The aim was to find the biaxial strain in the (0001) plane for which the volume per atom of BAs (P6_3/mmc) equals 18.05 Å³ within 0.04 Å³. All runs used rev-vdW-DF2 in VASP 6.6.1. Calculations are available only at the following settings: -1, -0.5, 0, +0.5 and +1 %.

The search started at 0 % with a result of 18.21 Å³.

Because stretching a crystal usually gives it more volume, a value that is too high indicates on which side the target lies. The next run was therefore made at -0.5 % and yielded 18.03 Å³.

The tolerance is thus satisfied, and the search terminates after two runs.

Interpolated between the runs, exactly 18.05 Å³ would be attained at roughly -0.444 %.